## Adjusting biaxial strain in the (100) plane to reach a set mean nearest-neighbour distance for Ba2HfTiO6 (P4/mmm)

Objective: a mean nearest-neighbour distance of 2.177 Å ± 0.002 Å for Ba2HfTiO6 (P4/mmm), reached by adjusting the biaxial strain in the (100) plane. Method: PBE, run in VASP. Calculations are restricted to the settings -1.6, -0.8, 0, +0.8 and +1.6 %.

The initial calculation is made at 0 % and returns 2.196 Å. The result so far is too high, and stretching a crystal usually moves its atoms apart. On that basis the search continues with -0.8 %, which returns 2.185 Å.

The last two runs, joined by a straight line, point to roughly -1.38 %. Run at -1.6 %: 2.173 Å. Between -1.6 % and -0.8 % there is no further setting to try, and the target of 2.177 Å sits between their results without either being close enough. The nearest value is 2.173 Å, from -1.6 %. Interpolation between the two points puts the target at about -1.33 %.